The aim is to find the share of Al replaced by Ti at which Al (fcc) has a density of 2.72 g/cm³ to within 0.09 g/cm³. Each run is a PBE calculation in VASP. The accessible settings are limited to 0, 25, 50, 75 and 100 %.

At 100 %, the first calculation yields 4.60 g/cm³.

Since the first run, at the extreme setting, came out too high, the search can only move in one direction. 75 % comes next and gives 4.28 g/cm³.

The change was in the right direction but too small, so the next run is at 25 %. It gives 3.40 g/cm³.

The last step helped but fell short. The run at 0 %, further along, gives 2.71 g/cm³.

The tolerance is met, and the search concludes.

Between the runs, interpolation gives about 0.4 % for exactly 2.72 g/cm³.